Searching among crystals of space group Amm2 for a chosen transverse speed of sound

The question here is which of 10 crystals of space group Amm2 has a transverse speed of sound of 2.392 km/s, to within 0.070 km/s. I calculated the transverse speed of sound of the candidates one after another with MACE-MPA-0, using MACE 0.3.16.

Earlier calculations provide the volume per atom for each of the candidates. These values are collected in the table below.

```
candidate    volume per atom (Å³)
Zr3Ta5N8                   11.196
Co3Pd2MoSi3                12.386
ScTaSn2O6                  14.504
La2CdSi                    28.963
LaTaCoAu                   20.889
Ba2TiRuO6                  13.407
Fe3NiPdPt                  13.257
ZrTa2NbSi8                 15.209
AlGa3Sb2As2                26.633
Ca8Bi3PO2                  26.259
```

For crystals of space group Amm2, previous results indicate that the transverse speed of sound is mostly lower when the volume per atom is larger. This guided my selection. The search opened with La2CdSi, which yielded 1.899 km/s. The result lies below the target, which calls for a smaller volume per atom. I took Ca8Bi3PO2, at 26.259 Å³, and its calculation gave 2.546 km/s. A linear estimate from the last two results places the target near a volume per atom of 26.903 Å³. The nearest remaining candidate is AlGa3Sb2As2, with 26.633 Å³, which gave 2.386 km/s. The crystal thus meets the criterion, and the search was complete after three runs.